Using PBEsol in GPAW 26.7.0, I looked for the strain along [001] under uniaxial stress at which the volume per atom of ZrCo2Si2 (I4/mmm) equals 13.40 Å³ to within 0.01 Å³. The settings available to me were limited to -1.5, 0, +1.5 and +3 %.

My first run, at +1.5 %, gives 13.31 Å³. So far the value was too low. It is well established that stretching a crystal usually gives it more volume, so the next setting to try was +3 %, and it gave 13.40 Å³. This falls within the tolerance, and I stopped there.